The work function of Y2Sc2InN5 (C2/m) should reach 3.454 eV, within 0.020 eV. The thickness of a film with (100) faces needed for this is found by PBEsol calculations in VASP. Calculations are available only at 4.8, 9.5, 14.3 and 19.1 Å.

Starting at 4.8 Å, the result is 3.731 eV.
With the value of the first run too high at the extreme setting, the search can proceed in one direction only. It continues with 9.5 Å, giving 3.445 eV.
This lies within the tolerance, and the search is complete.